The question is at which share of Al replaced by Ga the lattice parameter c of AlCdAsSe (R3m) reaches 20.82 Å, within 0.01 Å. Calculations with HSE06 in VASP answer it. Runs are available only at 0, 33.3, 66.7 and 100 %.

At 100 %, the first run gives 20.86 Å.
The starting setting was the most extreme one available. Its value exceeded the target. Settings on the far side do not exist, so the search moved the other way. With 66.7 %, the value is 20.82 Å.
This is within the tolerance of the target, so the search stops.